To find which of 11 crystals that contain aluminium reaches a formation energy of −3.153 eV/atom, to within 0.100 eV/atom, the candidates go through r2SCAN calculations in VASP one at a time. The mean atomic mass of every candidate is already known and listed below.

```
candidate	structure	mean atomic mass (u)
TaAlCuPt	F-43m	116.64
GaAl3As4	Pm	56.29
AlGaIn4P6	Cm	61.82
Al5Sb3As2	R3m	65.00
ZrAlWC	P-3m1	78.51
AlBiO3	Imma	56.79
InAlSb2	Amm2	96.33
Al3NiRh2	P-3m1	57.58
TaNbAl2O8	C2	37.98
Ba3Al2Sn2	Immm	100.48
Sr2VAlO6	Fm-3m	34.92
```

A pattern from earlier results for crystals that contain aluminium helps here: those whose mean atomic mass is higher mostly have a formation energy that is higher.

We begin with AlGaIn4P6. Its formation energy comes out as −0.437 eV/atom. The result is too high. Aiming lower, we pick a candidate with a lower mean atomic mass, namely TaNbAl2O8 with 37.98 u, and obtain −3.134 eV/atom. That matches the target of −3.153 eV/atom within the tolerance, so the search ends with this crystal.